At which thickness of a hydrogen-capped film with (110) faces does the electron affinity of SnC (zinc blende) come to 2.110 eV, within 0.008 eV? The search answers this with HSE06@PBE calculations in GPAW. These calculations start from structures relaxed with PBEsol. Calculations are available only at 3.6, 5.3, 7.1 and 8.9 Å.

Run 1 is at 8.9 Å and gives 2.434 eV. The first run used an extreme setting. Its value was too high. Only settings on one side remain. The next run uses 5.3 Å. It gives 2.093 eV.

Between 5.3 Å and 8.9 Å the value passes the target. The next run is placed at 7.1 Å. It gives 2.114 eV. The target of 2.110 eV is reached within the tolerance. The search ends after three runs.